Selecting from crystals that contain indium by band gap

Among 10 crystals that contain indium, which reaches a band gap of 1.86 eV to within 0.07 eV? Calculations with Quantum ESPRESSO at the PBE level, one crystal at a time, decide it. Prior to these runs, each structure was relaxed with PBEsol. Listed below is the mean atomic mass of each candidate, already known:

```
candidate	structure	mean atomic mass (u)
ScInN2	R-3m	46.9
GaIn2BiO6	R3	60.4
In4AsP3	R-3m	78.4
In2O3	Pnma	55.5
Al3In2N5	R3m	38.1
InNi2CuSb	P3m1	83.5
GaInAs2	P3m1	83.6
Al2GaInN4	Pmm2	36.8
InNi2Ag	Heusler	85.0
InNi2AuSb	P3m1	110.2
```

The choice is guided by earlier results for crystals that contain indium: where the mean atomic mass is higher, the band gap is mostly smaller.

The search begins with GaInAs2, at 0.00 eV. Since the value is too low, we pick Al2GaInN4 with its lower mean atomic mass (36.8 u) and obtain 1.81 eV. That matches 1.86 eV within tolerance, and this crystal is the one looked for, found after two runs.